**Selecting a crystal by density among crystals of space group P6_3/mmc**

This search looks among 12 crystals of space group P6_3/mmc for a density of 8.76 g/cm³, within 0.40 g/cm³, calculating one candidate at a time with PBEsol in the unnamed code. Each candidate's mean atomic mass is known beforehand and shown in the table below.

```
candidate  mean atomic mass (u)
CuSiBi                   100.20
Tl                       204.38
Rb                        85.47
SrO                       51.81
YAl3                      42.46
Na3Sb                     47.68
Yb                       173.05
TiP                       39.42
MgO                       20.15
Hf2PbC                   144.05
CaO                       28.04
Na                        22.99
```

Guiding the choice here is a trend from earlier results for crystals of space group P6_3/mmc, in which a higher mean atomic mass mostly comes with a higher density. The first candidate is Na3Sb, with a density of 2.74 g/cm³. Too low. Next comes Hf2PbC, whose mean atomic mass is higher at 144.05 u, and it gives 13.62 g/cm³. Drawing a straight line through the last two results points to a mean atomic mass of about 101.00 u. CuSiBi, with 100.20 u, is nearest among those left and gives 8.58 g/cm³. The target of 8.76 g/cm³ is met by CuSiBi, with 8.58 g/cm³, after three runs.